Among 9 crystals of space group P4mm, we look for one with a density of states near the Fermi level of 0.290 states/eV per atom, to within 0.020 states/eV per atom. Each candidate is calculated in turn with LAK, using VASP. For the structures themselves we relied on a previous relaxation with PBE+D3(BJ).

We already know the mean atomic mass of all candidates, as follows.

| candidate | mean atomic mass (u) |
|---|---|
| KYTiTaO6 | 45.3 |
| Cu4Te3Se | 89.5 |
| CuSbCl2F2 | 49.0 |
| In2BiSb | 140.1 |
| CuSbBr2F2 | 63.9 |
| Mn4Te3Se | 85.2 |
| Fe4Te3Se | 85.6 |
| Cr4Te3Se | 83.7 |
| MgCuO2 | 30.0 |

Earlier results for crystals of space group P4mm show that those with a higher mean atomic mass mostly have a higher density of states near the Fermi level, and this guides the choice.

The search begins with MgCuO2, whose density of states near the Fermi level turns out to be 0.174 states/eV per atom. Since the value is too low, we pick a candidate with a higher mean atomic mass. That is KYTiTaO6, at 45.3 u, which yields 0.285 states/eV per atom. This crystal satisfies the requirement, and we can stop after two runs.